We determine the strain along [1-100] under uniaxial stress for which the volume per atom of HgTe (P3_221) comes to 30.331 Å³, within 0.010 Å³, by a sequence of calculations with PBEsol in CP2K 2026.2. At settings other than -2.25, -1.5, -0.75 and 0 %, no runs could be done.

The first run, at 0 %, gives 30.537 Å³. The current result is too high, and stretching a crystal usually gives it more volume. This fixes the side on which the next setting is chosen. At -1.5 % the calculation gives 30.334 Å³. The result therefore agrees with the target of 30.331 Å³ within the tolerance, and no further run is needed.